Tuning the volume per atom of ZnCO3 (R-3c) by biaxial strain in the (10-10) plane

At which biaxial strain in the (10-10) plane does ZnCO3 (R-3c) have a volume per atom of 9.61 Å³? Tolerance 0.04 Å³. Runs use PBE in GPAW. The available settings are -3, -1.5, 0, +1.5 and +3 %. Nothing in between can be run.

Started at 0 %. Result: 9.76 Å³.

So far the value is too high. We know that stretching a crystal usually gives it more volume. That points to -1.5 %, which gives 9.58 Å³. This is within the tolerance of the target. The search ends.